## Screen of films that contain gallium by surface energy

This section looks for a crystal among 14 films that contain gallium whose surface energy is 1.644 J/m², within 0.060 J/m². Candidates are calculated one after another with MACE-MPA-0+D3(BJ) in MACE 0.3.16.

From earlier calculations, the candidates have the following values of the mean nearest-neighbour distance.

```json
[
  {"candidate": "GaAlAs2(010)", "crystal structure": "Cm", "film": "11.9 Å", "mean nearest-neighbour distance (Å)": 2.44},
  {"candidate": "Ga2In3As3P2(11-20)", "crystal structure": "R3m", "film": "4.2 Å", "mean nearest-neighbour distance (Å)": 2.45},
  {"candidate": "Ga4InAs2P3(11-20)", "crystal structure": "R3m", "film": "6.0 Å", "mean nearest-neighbour distance (Å)": 2.38},
  {"candidate": "GaInP2(11-20)", "crystal structure": "P3m1", "film": "8.0 Å", "mean nearest-neighbour distance (Å)": 2.39},
  {"candidate": "GaInN2(010)", "crystal structure": "Pmc2_1", "film": "17.5 Å", "mean nearest-neighbour distance (Å)": 2.00},
  {"candidate": "Ga3AlN4(010)", "crystal structure": "Cm", "film": "4.7 Å", "mean nearest-neighbour distance (Å)": 1.86},
  {"candidate": "GaSiO3(10-11)", "crystal structure": "P-31m", "film": "10.1 Å", "mean nearest-neighbour distance (Å)": 1.77},
  {"candidate": "AlGaO3(0001)", "crystal structure": "R-3", "film": "13.4 Å", "mean nearest-neighbour distance (Å)": 1.87},
  {"candidate": "Ga3SbAs2(010)", "crystal structure": "Cc", "film": "3.6 Å", "mean nearest-neighbour distance (Å)": 2.49},
  {"candidate": "GaAlN2(010)", "crystal structure": "Cm", "film": "6.3 Å", "mean nearest-neighbour distance (Å)": 1.85},
  {"candidate": "Li3AlGa2O6(010)", "crystal structure": "C2/m", "film": "13.0 Å", "mean nearest-neighbour distance (Å)": 1.96},
  {"candidate": "Al2GaAsP2(11-20)", "crystal structure": "P3m1", "film": "5.9 Å", "mean nearest-neighbour distance (Å)": 2.34},
  {"candidate": "GaIn2Sb2As(010)", "crystal structure": "Cm", "film": "9.0 Å", "mean nearest-neighbour distance (Å)": 2.59},
  {"candidate": "Ga2O3(100)", "crystal structure": "C2/m", "film": "11.9 Å", "mean nearest-neighbour distance (Å)": 1.88}
]
```

Among films that contain gallium, a larger mean nearest-neighbour distance has mostly gone with a lower surface energy in earlier results, and the search uses this as a guide.

For GaAlN2(010), the first candidate, the result is 2.234 J/m². The result exceeds the target. Moving to a larger mean nearest-neighbour distance, the next candidate is GaInN2(010) (2.00 Å), which gives 1.675 J/m². This crystal is the one that was looked for, found after two runs.